**Among films with (0001) faces: which crystal has the work function we need**

Here we search 12 films with (0001) faces for a work function of 3.72 eV. The tolerance is 0.06 eV. We calculate one candidate after the other with PBE in GPAW.

From earlier calculations, each candidate has a known mean nearest-neighbour distance. The table collects them.

| candidate | crystal structure | film | mean nearest-neighbour distance (Å) |
|---|---|---|---|
| Li3Al2(0001) | R-3m | 18.8 Å | 2.71 |
| In2AgAu(0001) | – | 7 Å, In at the surface | 2.93 |
| Pd(0001) | hcp | 11.4 Å | 2.77 |
| Li(0001) | hcp | 7.6 Å | 2.99 |
| TaGe2(0001) | P6_222 | 13.6 Å | 2.63 |
| MgTl2(0001) | – | 7 Å, Tl at the surface | 2.96 |
| Mg7Au3Hg2(0001) | – | 13 Å, Hg at the surface | 2.78 |
| W3Mo(0001) | R-3m | 5.5 Å | 2.55 |
| RhRu(0001) | – | 9 Å, Rh at the surface | 2.63 |
| VSi2(0001) | P6_422 | 4.2 Å | 2.45 |
| TiAg2(0001) | – | 14 Å, Ti at the surface | 2.91 |
| CuAu2(0001) | P-3m1 | 13.4 Å | 2.69 |

Earlier results for films with (0001) faces show that those with a larger mean nearest-neighbour distance mostly have a smaller work function. We use this to guide the choice.

We start with VSi2(0001). The result is 4.32 eV.

Too high. The next candidate should have a larger mean nearest-neighbour distance. We choose TaGe2(0001), whose mean nearest-neighbour distance is 2.63 Å, and get 4.38 eV.

TaGe2(0001) moved us away from the target. The mean nearest-neighbour distance alone does not decide the result. The search continues. We are above the target. So we look for a larger mean nearest-neighbour distance. Mg7Au3Hg2(0001), at 2.78 Å, gives 4.18 eV.

That is too high. So next we pick a crystal with a larger mean nearest-neighbour distance: In2AgAu(0001), at 2.93 Å. It gives 3.98 eV.

We are above the target. So we look for a larger mean nearest-neighbour distance. Li(0001), at 2.99 Å, gives 3.41 eV.

Draw a straight line through the last two results. It reaches the target near a mean nearest-neighbour distance of 2.96 Å. The closest remaining candidate is MgTl2(0001) (2.96 Å), and it gives 3.70 eV.

It meets the target within the tolerance. We have found our crystal.